Using PET-OMAD-S in UPET, we look for the pressure that brings the volume per atom of W4N3 (I4/mmm) to 10.838 Å³, within 0.010 Å³. Here the calculation accepts only a few settings, namely 0, 2, 4 and 8 GPa.

We begin at 8 GPa, which gives 10.660 Å³.

The value so far is too low. Since pressure lowers the volume per atom, we move to 4 GPa, which gives 10.772 Å³.

The last two runs, joined by a straight line, put the target at about 1.6 GPa. We take 2 GPa as the nearest setting and find 10.832 Å³.

This result meets the target within the tolerance, and the search ends.